A crystal of the required formation energy among crystals with the Heusler structure that contain molybdenum

The target was a formation energy of 0.267 eV/atom, with a tolerance of 0.020 eV/atom, and the candidates were 10 crystals with the Heusler structure that contain molybdenum. Each run used LDA in GPAW and covered a single candidate. The table below lists the mean nearest-neighbour distance of each candidate, taken from earlier calculations.

| candidate | mean nearest-neighbour distance (Å) |
|---|---|
| TaWMo2 | 2.72 |
| Ta2HgMo | 2.81 |
| Ta2ZnMo | 2.73 |
| Ti2NiMo | 2.61 |
| Ti2RuMo | 2.65 |
| Ti2AlMo | 2.70 |
| NbWMo2 | 2.72 |
| Ti2CuMo | 2.64 |
| Al2NiMo | 2.57 |
| RuWMo2 | 2.67 |

Earlier data on crystals with the Heusler structure that contain molybdenum showed a larger mean nearest-neighbour distance mostly paired with a higher formation energy. The next candidate was chosen with this in mind.

The search started with TaWMo2. Its formation energy was -0.142 eV/atom.

The value lay below the target, so the search moved to a larger mean nearest-neighbour distance. For Ta2HgMo, with 2.81 Å, the calculation gave 0.262 eV/atom.

With the value inside the tolerance around the target of 0.267 eV/atom, this crystal was the answer, found after two runs.